### Tuning ZnHgS2 (P3m1) to a wanted density by varying the biaxial strain in the (10-10) plane

At what biaxial strain in the (10-10) plane does ZnHgS2 (P3m1) reach a density of 6.23 g/cm³, to within 0.01 g/cm³? Calculations with PBEsol in VASP 6.6.1 can settle this. You can't pick an arbitrary value here. Runs are possible only at -1, -0.5, 0, +0.5 and +1 %.

The run at 0 % is the starting point, and it yields 6.17 g/cm³. At this point the result is too low. The physics helps here: stretching a crystal usually lowers its density. So -0.5 % is the sensible next step, and it returns 6.20 g/cm³. A straight line through the last two runs reaches the target at about -1.00 %. The nearest available setting is -1 %, which gives 6.23 g/cm³. That is within the tolerance, so the search stops here.